We are looking for a crystal among 15 crystals that contain cobalt whose longitudinal speed of sound is 6.31 km/s, to within 0.08 km/s. Each candidate is calculated with PET-OMat-S in UPET, one after the other.

The table below lists the volume per atom of each candidate, taken from earlier calculations.

| candidate | structure | volume per atom (Å³) |
|---|---|---|
| Mg2CoAg | P4/mmm | 16.09 |
| CoCu2Sn | Pmmn | 13.75 |
| Co9RhIr2 | P-62m | 11.99 |
| Co2Pd5Pt | P4/mmm | 14.42 |
| CoNiCu | I4mm | 11.14 |
| MnFeCo2Ni4 | C2/m | 11.11 |
| CoNi2Pt2 | Imm2 | 12.96 |
| TiCo3 | Cu3Au type | 11.41 |
| TaCo2Mo | Cmmm | 13.52 |
| TaCo2Ir | P4/mmm | 13.13 |
| AlCoNiPt | Pmmm | 12.65 |
| Fe2CoNiB4 | Pm | 7.89 |
| HfTaCo4Si4 | Cmmm | 13.06 |
| Fe4Co2NiPt | C2/m | 11.99 |
| CoPdSe2 | R-3m | 18.59 |

We let earlier results guide the search. For crystals that contain cobalt, those with a larger volume per atom have mostly shown a lower longitudinal speed of sound.

1. For the first candidate, AlCoNiPt, the result is 4.99 km/s.
2. That is too low, so the next candidate should have a smaller volume per atom. We chose Fe2CoNiB4, whose volume per atom is 7.89 Å³, and it gives 7.85 km/s.
3. From a linear estimate through the last two points, the target corresponds to a volume per atom near 10.45 Å³. The closest candidate left is MnFeCo2Ni4, at 11.11 Å³, which yields 5.89 km/s.

After three runs, we stop here without a suitable crystal. To meet the target of 6.31 km/s, the volume per atom should lie between 7.89 Å³ and 11.11 Å³, as both our results and the search rule indicate. No remaining candidate has volume per atom in that interval. The closest we came was MnFeCo2Ni4, with 5.89 km/s.